The question was at which pressure the mean nearest-neighbour distance of TiSi (Pnma) reached 2.4329 Å, within 0.0020 Å. It was answered with PBEsol calculations in VASP 6.6.1. Runs were available for 0, 2.5, 5 and 7.5 GPa, and only for these.

The first run, at 0 GPa, gave 2.4678 Å. The value so far was too high. Because pressure usually brings the atoms closer together, the next run used 5 GPa, which gave 2.4447 Å.

A straight line through the last two runs reached the target at about 7.6 GPa. The nearest available setting was 7.5 GPa, which gave 2.4342 Å. The result lay within the tolerance of the target, so no further runs were made.